**Looking through crystals that contain lanthanum for a given effective hole mass**

Using rSCAN in VASP 6.6.1, we calculate the effective hole mass of 10 crystals that contain lanthanum one at a time until one comes to 7.404 mₑ, within 0.060 mₑ.

From earlier calculations, the band gap of each candidate is already known, and the table below lists these values.

| candidate | band gap (eV) |
|---|---|
| KLaS2 (R-3m) | 3.00 |
| LaScO3 (P3m1) | 3.95 |
| LaTeF (P6_3mc) | 1.82 |
| Ba2LaSbO6 (R-3) | 4.87 |
| KLaTe2 (R-3m) | 1.97 |
| LaAlO3 (P3m1) | 2.82 |
| NaLaTi2S6 (Amm2) | 0.33 |
| LaBiTe2F2 (P3m1) | 1.24 |
| La2SO2 (P-3m1) | 3.37 |
| LaYO3 (P3m1) | 4.46 |

For crystals that contain lanthanum, earlier results suggest that the effective hole mass is mostly larger where the band gap is larger. We let this guide the search. Starting with LaAlO3, we get 1.171 mₑ. The value is too low. Ba2LaSbO6 has a larger band gap, namely 4.87 eV, so it comes next, giving 7.383 mₑ. With this result inside the tolerance, the search has found its crystal after two runs.